### Adjusting the biaxial strain in the (11-20) plane until GaAs (wurtzite) has the wanted in-plane stress

You want to know what biaxial strain in the (11-20) plane brings the in-plane stress of GaAs (wurtzite) to -1.84 GPa, give or take 0.40 GPa. I find out with PET-OMAD-S in UPET 0.3.1. I can run the calculations at -3, -1.5, +1.5 and +3 % and at no other settings.

The first run, at +1.5 %, gives 2.01 GPa. At this point the result is too high, and more stretching needs more tensile stress. That points to -1.5 %, and the run there gives -1.97 GPa. That is within the tolerance, and the search stops here. Interpolating between the results, I estimate exactly -1.84 GPa at about -1.40 %.